Matching a wanted mean nearest-neighbour distance within crystals of space group P3m1 that contain carbon

This search runs through 14 crystals of space group P3m1 that contain carbon one by one. It stops at a mean nearest-neighbour distance of 2.3972 Å, within 0.0300 Å. All calculations use optB88-vdW in VASP 6.6.1. The mean atomic mass of all candidates is already at hand:

| candidate | mean atomic mass (u) |
|---|---|
| TiMoC | 52 |
| SnC5 | 30 |
| TiCrC | 37 |
| TiWC | 81 |
| Si4GeC | 33 |
| PbC5 | 45 |
| MoSi2C3 | 31 |
| Ge2Sn5C3 | 77 |
| WSi2C3 | 46 |
| GeC5 | 22 |
| NbSiC2 | 36 |
| GePb4C3 | 117 |
| Si5Ge2C3 | 32 |
| Si4GeC3 | 28 |

For crystals of space group P3m1 that contain carbon, mean atomic mass and mean nearest-neighbour distance tend to rise together. Earlier results show a higher mean atomic mass mostly paired with a larger mean nearest-neighbour distance. This steers the choice.

1. NbSiC2 is calculated first. It gives 1.9659 Å.
2. This undershoots. The search turns to TiWC, whose mean atomic mass is higher at 81 u. The result is 2.1243 Å.
3. The result falls short of the target. So the search moves to a higher mean atomic mass, picking GePb4C3 (117 u). The result is 2.4016 Å.

This crystal meets the target of 2.3972 Å. The search stops.